Among 11 crystals of space group Pmmm, we look for a formation energy of −1.714 eV/atom within 0.080 eV/atom, computing each candidate with SevenNet-l3i5 in SevenNet. Earlier calculations give the mean nearest-neighbour distance for every candidate, as the following table shows.

| candidate | mean nearest-neighbour distance (Å) |
|---|---|
| Ti2Pb2N3F3 | 2.171 |
| AlCuGeAs2 | 2.578 |
| TiCoNiIr | 2.599 |
| MnCoNiPt | 2.593 |
| AlCuSnAs2 | 2.626 |
| ZrHfTi2N4 | 2.194 |
| AlCuPbAs2 | 2.646 |
| Hf3Ti5N8 | 2.162 |
| Zr2TiVC4 | 2.246 |
| Fe6Co5Pd | 2.467 |
| SrCaTiNbO6 | 2.153 |

Earlier results indicate that, among crystals of space group Pmmm, the formation energy is mostly higher when the mean nearest-neighbour distance is larger. We let this guide the search.

The search opens with Zr2TiVC4. Its formation energy is −0.588 eV/atom.

Since the result is too high, we go to a smaller mean nearest-neighbour distance: SrCaTiNbO6, at 2.153 Å, gives −2.909 eV/atom.

A straight line through the two latest results points to a mean nearest-neighbour distance near 2.201 Å. Of the candidates left, ZrHfTi2N4 (2.194 Å) fits best. It gives −1.713 eV/atom.

This crystal is the one the search looks for, and the search ends after three runs.